## Finding the biaxial strain in the (001) plane that gives AlAs (zinc blende) a chosen density

The task: find the biaxial strain in the (001) plane at which AlAs (zinc blende) has a density of 3.64 g/cm³, give or take 0.01 g/cm³. Calculations with LAK, run in VASP 6.6.1, will answer it. You cannot pick any value you like here. Runs are possible at -3, -2, -1 and 0 %, and at no other settings.

To begin, a run at -3 % yields 3.73 g/cm³.

So far the value is too high. Since stretching a crystal usually lowers its density, the next setting should lie on the side this points to, so we try -2 %. It gives 3.68 g/cm³.

A straight line through the last two runs reaches the target at about -1.2 %. The nearest available setting is -1 %, which gives 3.64 g/cm³.

This result is close enough to the target of 3.64 g/cm³, and the search stops here after three runs.